### Matching a wanted volume per atom within a set of crystals that contain sulfur

We want to find, among 11 crystals that contain sulfur, a crystal whose volume per atom is 26.0 Å³, allowing 0.4 Å³. The volume per atom is calculated for one candidate after another with r2SCAN in GPAW.

The table below lists the known mean atomic mass of each candidate.

```
candidate   structure  mean atomic mass (u)
CoCu2SiS4       I-42m                 42.79
K3SbS4          I-43m                 45.91
Rh2S3            R-3c                 60.40
CsIrS2           R-3m                 97.31
Cd4Hg2SeS5       P3m1                 90.84
Ga2TeS           R-3m                 74.78
TiZnTl2S4        C2/m                 81.28
Li6ZnS4        P6_3mc                 21.39
RbScS2           R-3m                 48.64
Be4Se3S         P-43m                 38.13
ZrTi3S8          C222                 40.94
```

In earlier results for crystals that contain sulfur, the mean atomic mass and the volume per atom mostly rise together: a higher mean atomic mass tends to come with a larger volume per atom. This informs which candidate we take.

1. We start with RbScS2, which gives 24.4 Å³.
2. Too low. The next candidate, Rh2S3, has a higher mean atomic mass of 60.40 u and gives 16.4 Å³.
3. Contrary to the rule of thumb, Rh2S3 took us further from the target. The mean atomic mass alone does not decide the outcome, and we carry on. Since the value is too low, we pick a candidate with a higher mean atomic mass. That is CsIrS2, at 97.31 u, which yields 25.7 Å³.

This crystal satisfies the requirement, and we can stop after three runs.